Tuning the minimum direct gap of MgI2 (CdI2 type) by biaxial strain in the (0001) plane

The question is which biaxial strain in the (0001) plane brings the minimum direct gap of MgI2 (CdI2 type) to 4.66 eV, within 0.01 eV. Each run uses r2SCAN+D3(BJ) in VASP. Runs can be made at -1.6, -0.8, 0, +0.8 and +1.6 % and at no other settings.

A first calculation at 0 % yields 4.53 eV. The value falls short of the target, and the right direction is not yet clear. At +0.8 %, the result is 4.40 eV. The last two runs, joined by a straight line, point to about -0.80 %. -0.8 % is the closest available and gives 4.63 eV. The step helped but fell short. A run further on, at -1.6 %, yields 4.66 eV. The result lies within tolerance, and the search is complete after four runs.